We need the pressure that brings the density of CrCoBr4 (Cmmm) to 5.730 g/cm³, within 0.030 g/cm³. Runs are made with PBEsol in VASP 6.6.1. Results can be obtained only for 0, 2, 4 and 6 GPa.

At 0 GPa, the first calculation gives 5.330 g/cm³.
The value so far is too low. Since pressure raises the density, the next setting is 2 GPa. It gives 5.534 g/cm³.
A straight line through the last two runs reaches the target at about 3.9 GPa. The nearest available setting is 4 GPa. It gives 5.714 g/cm³.
This is within the tolerance. The search ends after three runs.